# Matching a target band gap within crystals that contain aluminium

Which of these 15 crystals that contain aluminium has a band gap of 2.280 eV, within 0.100 eV? I answered this with PBEsol calculations in Quantum ESPRESSO 7.5, one candidate after another. The mean nearest-neighbour distance of each candidate is known from earlier calculations:

| candidate | mean nearest-neighbour distance (Å) |
|---|---|
| Al3BN4 (P6_3mc) | 1.6998 |
| LiAl2Cu (Heusler) | 2.5866 |
| Al2In4AsP5 (Pmm2) | 2.4697 |
| TiAl2Co (P4/mmm) | 2.5332 |
| TiAlBi2O6 (Fm-3m) | 2.0614 |
| AlGa2Sb3 (Imm2) | 2.6478 |
| Al4Ni3Rh (Im-3m) | 2.5113 |
| KAlC2O6 (R-3) | 1.4910 |
| Al3In5Sb6AsP (Pm) | 2.6212 |
| LiAlPCl (P6_3mc) | 2.3324 |
| KAl2TlCl8 (Cmmm) | 2.5020 |
| Al2InN3 (Immm) | 2.0481 |
| Al5Co2 (P6_3/mmc) | 2.3656 |
| YAl3N4 (Cmmm) | 2.0814 |
| BaZrAl2O6 (P2_1/m) | 1.8704 |

For crystals that contain aluminium, earlier results suggest that the band gap is mostly smaller when the mean nearest-neighbour distance is larger. I pick the next candidate with this in mind.

My first calculation is for Al2In4AsP5. The result is 1.037 eV. The result is too low. Next is YAl3N4, whose mean nearest-neighbour distance is smaller at 2.0814 Å, and it gives 1.639 eV. The last two results define a straight line that reaches the target at a mean nearest-neighbour distance of about 1.6679 Å. Of the candidates not yet calculated, Al3BN4 (1.6998 Å) is closest, and its result is 3.388 eV. Drawing a straight line through the two most recent results, the target corresponds to a mean nearest-neighbour distance of roughly 1.9415 Å. Of the candidates left, BaZrAl2O6 (1.8704 Å) is nearest, and its result is 2.265 eV. So this is the one, found after four runs.